The aim of this part was to find the share of S replaced by Se at which the lattice parameter a of AlAgS2 (P3m1) reached 3.5376 Å, within 0.0030 Å. To answer this, calculations were run with PET-MAD-S 1.6 in UPET. For this question, the available settings were 0, 5.56, 12.5 and 25 %, and each run used one of these values.

I started at 12.5 %, which gave 3.5530 Å. The value was above the target. Since one run could not show the direction, a second run was made at 0 %, which gave 3.5255 Å.

The last two runs, joined by a straight line, pointed to about 5.5 %. Since the nearest available setting was 5.56 %, the run was made there. It gave 3.5378 Å. As this was close enough to 3.5376 Å, the search was finished.

For reference, the runs from this section were collected in the following table in the order they were made.

```
share replaced (%),a (Å)
12.5,3.5530
0,3.5255
5.56,3.5378
```